This record follows a search for the biaxial strain in the (0001) plane that brings the volume per atom of ZnIr2Si2 (P-3m1) to 15.168 Å³, within 0.006 Å³. All runs used PBE in GPAW 26.7.0. Calculations are available only at the following settings: 0, +0.5, +1 and +1.5 %.

We start at 0 %, which gives 15.185 Å³.

With the first run at the edge of the range and its value too high, there is just one direction left. We continue with +1 % and obtain 15.071 Å³.

The target is now bracketed by 0 % and +1 %. We continue at +0.5 %, between these two, which gives 15.168 Å³.

This meets the target within the tolerance. In total the search took three runs.